This search covers 8 crystals of three elements. The goal is a maximum atomic spin moment of 4.6 μB, within 0.1 μB. Each candidate is calculated in turn with PBE+U in VASP 6.6.1. Previously calculated values of the volume per atom are shown below. Each row is one candidate.

| candidate | structure | volume per atom (Å³) |
|---|---|---|
| GdCoGe | Pnma | 17.98 |
| Li3Mn2F7 | C2/c | 11.71 |
| MnNi5O8 | F-43m | 10.34 |
| Eu2ReMo3 | P6_3/mmc | 20.27 |
| SrCr4O9 | Pmmn | 11.79 |
| K4Fe2O5 | P2_1/c | 17.54 |
| MgMn7O8 | Cm | 13.71 |
| EuAl6Ni3 | Pmmn | 16.08 |

The choice of candidate relies on earlier results for crystals of three elements. In those results, the maximum atomic spin moment is mostly larger where the volume per atom is larger. The search starts with SrCr4O9. The result is 2.2 μB. This lies below the target. Next is EuAl6Ni3, whose volume per atom is larger, at 16.08 Å³. Its result is 6.7 μB. From a straight line through the last two results, the volume per atom should be about 14.08 Å³. MgMn7O8, with 13.71 Å³, is the nearest one left. It gives 4.5 μB. This crystal reaches 4.6 μB within the tolerance. The search stops here.